## Selecting from films with (110) faces by ionisation energy

Among 11 films with (110) faces, we look for an ionisation energy of 4.649 eV, allowing a tolerance of 0.050 eV. The ionisation energy is computed with PBEsol in VASP 6.6.1, one candidate at a time. Prior to these calculations, the structures were relaxed with PBE.

For each candidate, the band gap from earlier calculations is given in the table below.

| candidate | crystal structure | film | band gap (eV) |
|---|---|---|---|
| TiS2(110) | Pca2_1 | 12.7 Å | 0.52 |
| LiInTe2(110) | I-42d | 13.8 Å | 1.56 |
| NbNO(110) | I4_1md | 7.0 Å | 1.82 |
| AlHO2(110) | Pnma | 6.9 Å | 3.11 |
| YSc2GaN4(110) | – | 10 Å, Ga at the surface | 0.24 |
| BSb(110) | – | 8 Å, Sb at the surface | 0.18 |
| RbKIBr(110) | P4/mmm | 14.1 Å | 3.93 |
| AlAs(110) | zinc blende | 22.3 Å | 0.92 |
| SiC(110) | zinc blende | 15.5 Å, H-capped | 1.56 |
| TlAs(110) | – | 9 Å, As at the surface | 0.26 |
| MgSnPb4S6(110) | P2/m | 3.6 Å | 0.23 |

For films with (110) faces, earlier results indicate that the ionisation energy is mostly higher when the band gap is larger. The search makes use of this. Starting with MgSnPb4S6(110), we obtain an ionisation energy of 3.877 eV. This is too low, so a crystal with a larger band gap comes next: LiInTe2(110), whose band gap is 1.56 eV. It gives 5.625 eV. The last two results define a straight line that reaches the target at a band gap of about 0.82 eV. The nearest candidate still available is AlAs(110), with 0.92 eV, and its result is 5.342 eV. The result lies above the target. Moving to a smaller band gap, we calculate YSc2GaN4(110) (band gap 0.24 eV) and find 4.803 eV. For the wanted crystal, the guiding rule and the computed results point to a band gap in the range from 0.23 eV to 0.24 eV. None of the candidates not yet tried lies within that range, and so the search stops after the four runs. The nearest value we obtained was 4.803 eV, for YSc2GaN4(110).